Matching a desired minimum direct gap within crystals of space group Cm

Among 13 crystals of space group Cm, we look for one with a minimum direct gap of 3.709 eV within 0.100 eV. The minimum direct gap is calculated for one candidate at a time with r2SCAN in GPAW 26.7.0. Previous calculations give the formation energy of all candidates. They are shown in the following table.

| candidate | formation energy (eV/atom) |
|---|---|
| GaGe2SbTe5 | -0.0781 |
| LuNb2AlO8 | -3.1665 |
| Ge2Bi2S5 | -0.2994 |
| Ge2Bi2Te5 | -0.0985 |
| Al5InSb5As | -0.3111 |
| LuScTa2O8 | -3.4410 |
| Ge7Te3Se3S | -0.0925 |
| AlIn6As6P | -0.4251 |
| ZnInCuSe3 | -0.6442 |
| MgVAsO6 | -2.1098 |
| Si7Sn9 | 0.1430 |
| Sc5AlInN7 | -1.6862 |
| Ge2Bi2Se5 | -0.2682 |

Earlier results are available for crystals of space group Cm. They show that the minimum direct gap mostly falls as the formation energy rises, so a higher formation energy points to a smaller minimum direct gap. This guides the selection. The first calculation, for MgVAsO6, gives 2.569 eV. Too low a result calls for a lower formation energy. The candidate LuNb2AlO8, at -3.1665 eV/atom, gives 3.778 eV. This value is within the tolerance. The search ends with this crystal, after two runs.